### Search over strain along [001] under uniaxial stress for a target mean nearest-neighbour distance of TiVN2 (C2/m)

At which strain along [001] under uniaxial stress does TiVN2 (C2/m) reach a mean nearest-neighbour distance of 2.0462 Å, within 0.0008 Å? This is determined by calculations with CHGNet 0.3.0 in the chgnet package. Calculations are available only at -0.75, 0, +0.75 and +1.5 %.

Starting value: 2.0421 Å at −0.75 %.

Value so far: too low. Physically, stretching a crystal usually moves its atoms apart. The search therefore moves to 0 %, with the result 2.0442 Å.

From the last two points, a straight line predicts the target at about +0.71 %. Running at +0.75 %, the nearest available value, gives 2.0480 Å.

The search ends without a match. The target 2.0462 Å lies between the results for the adjacent settings 0 % and +0.75 %, and both are outside the tolerance. +0.75 % comes closest (2.0480 Å). A straight line between the two results gives about +0.39 %.